To find out at which strain along [100] under uniaxial stress the density of W3Mo (P2/m) equals 17.411 g/cm³ within 0.010 g/cm³, a series of LDA runs was made in SIESTA. Keep in mind that results exist only at -1.5, -0.75, 0, +0.75 and +1.5 %.

The search begins at 0 %, with a result of 17.458 g/cm³. So far the result is too high. We know that stretching a crystal usually lowers its density, so the search moves to +0.75 %. That run gives 17.407 g/cm³. That is within the tolerance, so the search stops here.